Target: volume per atom of 15.3 Å³ ± 0.6 Å³ among 11 crystals of space group I-4. Candidates are calculated one by one with PBEsol in VASP.

The table lists the mean atomic mass, known beforehand, for each candidate.

| candidate | mean atomic mass (u) |
|---|---|
| LuV2BiO8 | 51.15 |
| AlIn4SbP4 | 73.19 |
| SrMo2PbO8 | 51.23 |
| ZnSi2GeN4 | 31.28 |
| YAlAg2H8 | 28.31 |
| Zr5HfN8 | 53.33 |
| GaCu2BSe4 | 65.44 |
| YV2InO8 | 36.13 |
| MgGaInTe4 | 102.75 |
| LiCoPO4 | 22.98 |
| BaSrZrTiO6 | 46.00 |

The choice of candidates follows a trend seen earlier for crystals of space group I-4. Those with a higher mean atomic mass mostly have a larger volume per atom.

1. Starting with GaCu2BSe4: 19.0 Å³.
2. Too high, so a crystal with a lower mean atomic mass is next: Zr5HfN8 (mean atomic mass 53.33 u). It gives 15.5 Å³.

That is within the tolerance around the target of 15.3 Å³, so this crystal is the answer. The search took two runs.